# Which of the crystals of two elements has the wanted maximum zone-centre phonon frequency without LO shift

Let us find, among 15 crystals of two elements, one whose maximum zone-centre phonon frequency without LO shift is 860.9 cm⁻¹ within 20.0 cm⁻¹. We calculate the candidates one by one with PBE in GPAW 26.7.0.

From earlier calculations we already know the mean nearest-neighbour distance of every candidate:

| candidate | structure | mean nearest-neighbour distance (Å) |
|---|---|---|
| HfO2 | fluorite | 2.2064 |
| ZnSe | zinc blende | 2.4820 |
| Si3Sn | Pmn2_1 | 2.4197 |
| Ni3Sb | Cu3Au type | 2.6384 |
| HfSe2 | I-42d | 2.5307 |
| BeAu2 | I4/mmm | 2.5355 |
| NbBi | I4_1md | 2.8858 |
| Ag3Pt | Cu3Au type | 2.8905 |
| GaMo2 | P6_3/mmc | 2.6108 |
| VC | rock salt | 2.0841 |
| CaO2 | I4/mmm | 1.8242 |
| AgTe3 | Im-3m | 3.0627 |
| Si3Sn | P-4m2 | 2.4552 |
| WP | WC type | 2.4692 |
| LuAl2 | cubic Laves | 2.8973 |

This trend holds for crystals of two elements in earlier results: a larger mean nearest-neighbour distance mostly comes with a lower maximum zone-centre phonon frequency without LO shift. It helps us decide which candidate to try. The first candidate is HfO2. Its maximum zone-centre phonon frequency without LO shift comes out as 571.5 cm⁻¹. This is too low, so a crystal with a smaller mean nearest-neighbour distance is chosen next: CaO2, with a mean nearest-neighbour distance of 1.8242 Å. It gives 866.4 cm⁻¹. This crystal fits the target, and the search is done.